Screening single layers by ionisation energy

Which of these 9 single layers reaches an ionisation energy of 5.38 eV? A miss of up to 0.10 eV is allowed. We compute the ionisation energy of one candidate after another, using rSCAN in GPAW. The calculations used structures already relaxed with a different method, PBE. The table shows the band gap for every candidate, taken from earlier calculations.

| candidate | band gap (eV) |
|---|---|
| HfTeSe | 0.17 |
| Ga3TeSe2 | 1.96 |
| HfSnS4 | 0.65 |
| MgCdCl4 | 4.77 |
| CaCdCl4 | 4.63 |
| Ga3TeSeS | 2.06 |
| NbIrS4 | 0.31 |
| CrMoGe2Te6 | 0.51 |
| TiSnS4 | 0.31 |

For single layers, earlier results link band gap and ionisation energy. Where the band gap is larger, the ionisation energy is mostly higher too. That steers the search.

First up is Ga3TeSe2, with a result of 5.92 eV. Too high. The next candidate should have a smaller band gap. We take HfSnS4 (0.65 eV), which gives 7.01 eV. This goes the wrong way. HfSnS4 breaks the rule of thumb, which shows that the band gap alone does not decide. The search continues. A smaller band gap should bring the value down. So we try HfTeSe, at 0.17 eV. The result is 4.98 eV. The result is below the target. We move to CrMoGe2Te6, with a larger band gap of 0.51 eV. Its result is 5.34 eV. So this crystal is the one sought. We stop here.